At which pressure does the minimum direct gap of Y2GaInO6 (R3) reach 5.66 eV, within 0.02 eV? Calculations with PBE0@PBE in GPAW 26.7.0 are used to answer this. Before these calculations, all structures were relaxed with r2SCAN. Calculations are available at 0, 4, 8, 12 and 16 GPa and at no other settings.

At 4 GPa, the starting point, the result is 5.47 eV.
The value falls short of the target, but one run alone does not reveal which way the setting should change. A second run at 12 GPa gives 5.63 eV.
Moving the same way as before, but further, the next run at 16 GPa gives 5.67 eV.
With this result inside the tolerance, the search stops here, having taken three runs.
An interpolation between the runs places the exact value of 5.66 eV at about 15.00 GPa.

In the table below, the runs are listed once more, in the order in which they were performed.

```json
[
  {"pressure (GPa)": 4, "minimum direct gap (eV)": 5.47},
  {"pressure (GPa)": 12, "minimum direct gap (eV)": 5.63},
  {"pressure (GPa)": 16, "minimum direct gap (eV)": 5.67}
]
```